Among 9 crystals of three elements, I searched for a band gap of 1.089 eV within 0.040 eV, running HSE06+D3(BJ)-ATM in the unnamed plane-wave code for one candidate at a time. All calculations use structures relaxed previously with PBE+D3(BJ). Candidates with their known mean atomic mass:

```
candidate  structure  mean atomic mass (u)
Nb2Br5Cl3         Cm                  69.2
CaTe3N           R-3                  87.4
Ga4Te3S         P3m1                  86.7
BiSbS3           R3m                  85.4
ZnSnO2          P4mm                  54.0
WMoSe4          Pmmn                  99.3
GaIn3S4           Pm                  67.8
Ga4Te3Se        P3m1                  92.6
W4MoS10           Cm                  76.8
```

Among crystals of three elements, a higher mean atomic mass has mostly gone with a smaller band gap in earlier results, so the search uses that. I started with W4MoS10. Result: 1.392 eV. Too high, so next a crystal with a higher mean atomic mass: CaTe3N (87.4 u), which gives 0.000 eV. A straight line through the last two results puts the target at a mean atomic mass of about 79.1 u. The closest remaining candidate is BiSbS3 (85.4 u), which gives 0.826 eV. Result after three runs: no hit. Based on the values so far and the search rule, the crystal being sought should have a mean atomic mass between 76.8 u and 85.4 u, but none of the untried candidates falls in that range. Closest was BiSbS3 at 0.826 eV.